The exercise asked at which biaxial strain in the (001) plane the mean nearest-neighbour distance of Si7C (Cm) reached 2.1062 Å, within 0.0010 Å. Calculations with Tersoff in LAMMPS 22 Jul 2025 were used to answer it. The available settings were -1.5, -0.75, 0, +0.75 and +1.5 %, and no calculations were made between or beyond them.

At +0.75 %, the first calculation gave 2.1209 Å. The result so far was too high. Since stretching a crystal usually moves its atoms apart, the next run used 0 %, which gave 2.1149 Å.

A straight line through the last two runs reached the target at about -1.09 %. The nearest available setting was -0.75 %, which gave 2.1089 Å. Since the last step had not gone far enough, we continued to -1.5 %, which gave 2.1031 Å. The search stopped at the neighbouring settings -1.5 % and -0.75 %. Their results enclosed the target of 2.1062 Å, yet neither came within the tolerance. Of the two, -0.75 % came closer, giving 2.1089 Å. Interpolating in a straight line gave an estimate of about -1.10 %.